# Biaxial strain in the (0001) plane as a means to set the band gap of Sc3GaIn3N7 (R3m)

For Sc3GaIn3N7 (R3m), the band gap is to reach 0.651 eV, within 0.004 eV. The biaxial strain in the (0001) plane needed for this is found with PBEsol calculations in Quantum ESPRESSO. The available runs are limited to 0, +0.75, +1.5 and +2.25 %.

A first run is made at 0 %. The result is 0.562 eV. Too low a result at the end of the range leaves only one direction open. The first run gave such a result. The next run therefore uses +1.5 %. It yields 0.629 eV.

A straight line through the last two runs reaches the target at about +1.99 %. The nearest setting available is +2.25 %. It gives 0.649 eV. This is within the tolerance. The search ends here.